The aim is to find the share of Bi replaced by P at which the density of Ca4BiSbO (I4mm) reaches 4.737 g/cm³, to within 0.070 g/cm³. This is answered with PBEsol calculations in VASP. The available runs are restricted to 0, 33.3, 66.7 and 100 %.

The first run, at 66.7 %, gives 3.843 g/cm³. This is below the target, and a single run does not show which way to move, so a second run is made at 0 %. It gives 4.726 g/cm³. That lies within tolerance of the target of 4.737 g/cm³, and the search stops after two runs.